The density of Ir5Sn7 (I4mm) versus the biaxial strain in the (001) plane, and where it meets the target

Which biaxial strain in the (001) plane brings the density of Ir5Sn7 (I4mm) to 12.79 g/cm³, give or take 0.03 g/cm³? The calculations below, done with PBE in VASP, settle it. As for the grid, it covers -4.5, -3, -1.5 and 0 % and nothing in between, since no other settings could be run.

First try: 0 %, which gives 12.09 g/cm³. So far the result is too low, and stretching a crystal usually lowers its density. That points to -1.5 %, and running it gave 12.32 g/cm³. A straight line through the last two runs reaches the target at about -4.6 %. The nearest available setting is -4.5 %, which gives 12.79 g/cm³. That matches 12.79 g/cm³ within tolerance, so the search is done.